This search looked for the biaxial strain in the (001) plane that brought the density of Ni2Pd2Si3Ge (Pm) to 7.41 g/cm³, within 0.01 g/cm³, using PBEsol calculations in VASP 6.6.1. Only -0.75, 0, +0.75 and +1.5 % were available as settings for the runs.

The first calculation was done at 0 % and gave 7.46 g/cm³. The value so far was too high. Since stretching a crystal usually lowers its density, the next run used +0.75 %, which gave 7.41 g/cm³. This met the target within the tolerance. In all, two runs were made.